**Search over pressure for the lattice parameter c of In2SbP (R3m)**

Target: lattice parameter c of 21.17 Å for In2SbP (R3m), within 0.02 Å. Setting to vary: pressure. Calculations with PBEsol in GPAW. Settings are limited to 0, 1, 2, 3 and 4 GPa. Other values cannot be run.

Run 1, at 0 GPa, gives 21.51 Å.
The result is too high. From physics, pressure usually shortens the lattice parameters. So the search goes to 2 GPa. It gives 21.28 Å.
By a straight line through the last two points, the target lies at about 3.0 GPa. The run at 3 GPa, the closest setting available, gives 21.18 Å.
This meets the target of 21.17 Å. Done after three runs.